Calculations with PBE in VASP were used to find the share of Pd replaced by Ni that brought the volume per atom of Pd4Pt2Si3 (Amm2) to 12.791 Å³, within 0.090 Å³. Runs were possible only at 0, 25, 50, 75 and 100 %.

The series began at 75 %, with a result of 13.261 Å³. Too high. With only one point the direction was not known, so a second run followed at 50 %, giving 13.766 Å³. A straight line through the last two runs reached the target at about 98 %. The nearest available setting was 100 %, which gave 12.768 Å³. The search ended here, since the result was inside the tolerance. Total: three runs.

Each run described above is listed here in the order it was done.

```
share replaced (%)  volume per atom (Å³)
75                                13.261
50                                13.766
100                               12.768
```